Using VASP 6.6.1 and r2SCAN, a series of runs was performed on ZrHfO4 (Pmmn) to locate the biaxial strain in the (001) plane at which its minimum direct gap equals 4.57 eV within 0.02 eV. The setting may take the values -1.5, -0.75, 0, +0.75 and +1.5 % and no others.

The search begins at 0 %, where the result is 4.79 eV.

As the value exceeds the target and the direction is not yet known, the next run is placed at +1.5 %. It gives 4.58 eV. This agrees with the target of 4.57 eV within the tolerance, and the search ends after two runs.